Here the candidates are 9 crystals of space group P4/mmm, and the target is a density of 16.7 g/cm³ within 0.5 g/cm³. We compute it with PBEsol+D3(BJ) in VASP for one crystal at a time. The table lists the mean atomic mass of the candidates, which is known in advance.

| candidate | mean atomic mass (u) |
|---|---|
| ZrB | 51 |
| FePt | 125 |
| BAs | 43 |
| TlPt5P | 173 |
| Al2Cu | 39 |
| TiTe2 | 101 |
| Ta4O | 148 |
| In3Sb | 117 |
| FeNi | 57 |

For crystals of space group P4/mmm, earlier results suggest a simple rule: a higher mean atomic mass usually means a higher density. We let this rule steer the search.

1. Our first candidate, BAs, gives 5.8 g/cm³.
2. The result is below target, so Ta4O, with a higher mean atomic mass of 148 u, is next. It gives 16.7 g/cm³.

This is the crystal that meets the target of 16.7 g/cm³, so the search is complete.